Goal: a mean nearest-neighbour distance of 1.941 Å for Ca2SiO4 (I4/mmm), within 0.002 Å, by varying the biaxial strain in the (100) plane. All runs use r2SCAN in the unnamed plane-wave code. Calculations can be run at -1, 0, +1 and +2 % and at no other settings.

A first run at +2 % yields 1.964 Å. The current value is too high. Since stretching a crystal usually moves its atoms apart, the next run uses 0 %, which gives 1.941 Å. This meets the target 1.941 Å within the tolerance. The search ends here, after two runs.